This search looks for the share of Hf replaced by Zr that gives SrHfO3 (I4/mcm) a band gap of 3.891 eV. The tolerance is 0.020 eV. Each run uses PBE in SIESTA. The search is limited to 0, 25, 50, 75 and 100 %. Runs cannot be made at any other setting.

First run: at 0 %, the value is 4.020 eV. No setting lies past the one used first. That first value was too high. The search can therefore move in one direction only. It moves to 50 %, which gives 3.764 eV.

The last two runs define a straight line. It meets the target near 25 %. The run is made at 25 %, the nearest setting, and gives 3.877 eV. That is close enough to 3.891 eV. No further runs are needed.

The following table gathers every run from the text. Each appears in the order it was made.

| share replaced (%) | band gap (eV) |
|---|---|
| 0 | 4.020 |
| 50 | 3.764 |
| 25 | 3.877 |